Picking out one of the crystals that contain gallium with a given elastic constant C33

Which of these 13 crystals that contain gallium has an elastic constant C33 of 192.9 GPa, give or take 10.0 GPa? We go through them one by one, computing the elastic constant C33 with SevenNet-l3i5 in SevenNet. Each candidate's formation energy is already known from earlier calculations, and the table below lists them:

| candidate | formation energy (eV/atom) |
|---|---|
| GaIrO4 (I4_1md) | -1.1440 |
| Sc2Ga2SbN5 (I-4m2) | -0.6808 |
| LuAl2GaO6 (R3) | -2.8340 |
| GaInCu2O5 (P6_3/mmc) | -1.1114 |
| GaCuS2 (P6_3/mmc) | -0.3698 |
| Ga2In2SbAs3 (R3m) | -0.2082 |
| VGaC2 (P3m1) | 0.3851 |
| Ga2SbAs (P-4m2) | -0.2190 |
| GaIn3O6 (R-3) | -1.6012 |
| MgGaN (P4/nmm) | -0.4294 |
| AlGaIn2Sb4 (P-4m2) | -0.1316 |
| Ti6GaAs (P-6m2) | -0.4690 |
| Y2Sc3GaN6 (P3m1) | -1.5084 |

So, going by earlier results for crystals that contain gallium, a higher formation energy mostly means a lower elastic constant C33, and that is how the candidate is chosen.

1. We start with MgGaN, and its elastic constant C33 comes out as 99.2 GPa.
2. The value is too low. The next choice is therefore GaIrO4, which has a lower formation energy of -1.1440 eV/atom, and its result is 419.4 GPa.
3. Following a straight line through the last two results lands at a formation energy near -0.6385 eV/atom. Sc2Ga2SbN5, at -0.6808 eV/atom, is the nearest remaining match, and it gives 191.4 GPa.

So Sc2Ga2SbN5 is our answer, at 191.4 GPa against a target of 192.9 GPa, found in three runs.